In this example we search among 12 crystals of three elements. The goal is a band gap of 2.189 eV, within 0.060 eV. We run PBE+D3 calculations in Quantum ESPRESSO, one candidate after another. All structures had been relaxed in advance. That relaxation used PBE, a different method. We already know the mean atomic mass of each candidate. They are shown in the table below.

| candidate | mean atomic mass (u) |
|---|---|
| Zn4CdSe5 (I-4m2) | 76.88 |
| AlInAg2 (Pmm2) | 89.39 |
| In5Sb4P (R3m) | 109.21 |
| GaAlSb2 (R3m) | 85.06 |
| MgZn2O3 (Imm2) | 33.84 |
| Na3SbO4 (P2/c) | 31.84 |
| GaIn2N3 (Cmc2_1) | 56.90 |
| GaInP2 (P3m1) | 61.62 |
| InAuP2 (P-4m2) | 93.43 |
| GaInAs2 (P3m1) | 83.60 |
| Al2AsP (P3m1) | 39.96 |
| Ag2CO3 (C2/m) | 45.96 |

Earlier work on crystals of three elements gives us a hint. If the mean atomic mass is higher, the band gap is mostly smaller. We follow this hint when choosing.

1. Let us begin with MgZn2O3. Its band gap is 1.451 eV.
2. The target is higher than this. We move to a crystal with a lower mean atomic mass. That is Na3SbO4, at 31.84 u. The result is 2.159 eV.

This is the crystal we were looking for. The search stops here.